To find a crystal with a density of states near the Fermi level of 0.37 states/eV per atom (tolerance 0.01 states/eV per atom) among 8 crystals of space group P-4m2 that contain antimony, we calculated candidates individually with PBEsol in the unnamed code.

As a starting point, the following table gives the volume per atom of each candidate from earlier calculations.

| candidate | volume per atom (Å³) |
|---|---|
| Zr2GaSb3 | 21.885 |
| Zr2AlSb3 | 22.027 |
| Zr2PdSb3 | 21.793 |
| La2AgAuSb4 | 25.372 |
| V2AgSb3 | 19.086 |
| Y2AgAuSb4 | 23.339 |
| La2InNiSb4 | 25.169 |
| Zr2CuSb3 | 21.405 |

The choice of the next candidate was based on earlier results for crystals of space group P-4m2 that contain antimony, in which a larger volume per atom mostly accompanies a lower density of states near the Fermi level. For Zr2PdSb3, the first candidate, the calculated density of states near the Fermi level is 0.54 states/eV per atom. With the value above the target, we turned to La2InNiSb4, whose volume per atom is larger at 25.169 Å³, giving 0.28 states/eV per atom. Following the linear estimate of about 24.000 Å³ for the volume per atom, the next candidate was Y2AgAuSb4 (23.339 Å³), which yields 0.29 states/eV per atom. With the value below the target, we turned to Zr2AlSb3, whose volume per atom is smaller at 22.027 Å³, giving 0.37 states/eV per atom. Since its value matches the target of 0.37 states/eV per atom within the tolerance, this crystal is the one that was looked for.